In search of the right share of Si replaced by Ge: the mean nearest-neighbour distance of CaSi2 (R-3m)

At which share of Si replaced by Ge does the mean nearest-neighbour distance of CaSi2 (R-3m) reach 2.6406 Å, within 0.0040 Å? Calculations with r2SCAN in VASP are used to answer this question. Within this study, a crystal can be computed at 0, 37.5, 50, 87.5 and 100 % only.

Starting at 100 % gives a value of 2.7264 Å.

With the extreme setting of the first run giving too high a result, every remaining candidate lay on a single side of it. Of these, 50 % was tried next, and the calculation returned 2.6804 Å.

A linear estimate from the two most recent results points to roughly 7 %. The closest setting that can be used is 0 %, and it yields 2.6407 Å.

That is close enough to the target of 2.6406 Å, so the search stops after three runs.